Target: a minimum direct gap of 2.15 eV, within 0.10 eV. Candidates: 11 crystals of space group Cm. Each is calculated in turn with HSE06@PBE, using GPAW. Before these calculations, each structure was relaxed with PBEsol. The table lists the known mean atomic mass of each candidate.

```
candidate   mean atomic mass (u)
YGa4InN6                   47.22
Zn3HgS4                    65.62
Li3AuH4O4                  23.82
Ge2SnTe3                  107.80
CsSrBr3                    92.05
AlGa4InP6                  50.54
KAgCl2                     54.47
Cd7HgSe8                  101.20
Mg2GeSnO6                  33.59
Al3InSbAs3                 67.79
PbH2O2                     48.24
```

In earlier results for crystals of space group Cm, mean atomic masses and minimum direct gaps mostly move in opposite directions. A higher mean atomic mass thus suggests a smaller minimum direct gap.

1. YGa4InN6 is calculated first and gives 2.37 eV.
2. Since the value is too high, the next candidate has a higher mean atomic mass: AlGa4InP6, with 50.54 u. Result: 2.08 eV.

That is the crystal we were looking for, found after two runs.